At what biaxial strain in the (11-20) plane does the band gap of Al4C3 (R-3m) reach 1.05 eV, within 0.02 eV? We answer this with PBE calculations in VASP. The settings open to us are limited to 0, +1.2, +2.4 and +3.6 %.

Starting at +2.4 %, we obtain 1.11 eV. Too high, but a single run gives no direction, so we added a run at +1.2 %. It gives 1.21 eV. A straight line through the last two runs reaches the target at about +3.1 %. The nearest available setting is +3.6 %, which gives 1.00 eV. Neither +2.4 % nor +3.6 % gets within the tolerance of the target, although 1.05 eV lies between their results and the two settings are neighbours. The nearer is +3.6 %, giving 1.00 eV. Interpolating linearly gives about +3.1 %.